Adjusting the share of Zn replaced by Ga to set the maximum atomic spin moment of MnZn (CsCl type)

To determine at which share of Zn replaced by Ga the maximum atomic spin moment of MnZn (CsCl type) comes to 2.67 μB (within 0.01 μB), we performed a series of PBEsol calculations with Quantum ESPRESSO. Runs can be carried out only at 0, 6.25, 12.5 and 25 %, with no intermediate settings.

A first calculation at 0 % gives a value of 2.77 μB.

With the first run placed at one end of the range of settings and its result too high, all remaining candidates lie on a single side. Among them, 12.5 % comes next, and it gives 2.67 μB.

This agrees with the target of 2.67 μB within the tolerance, and the search therefore ends here.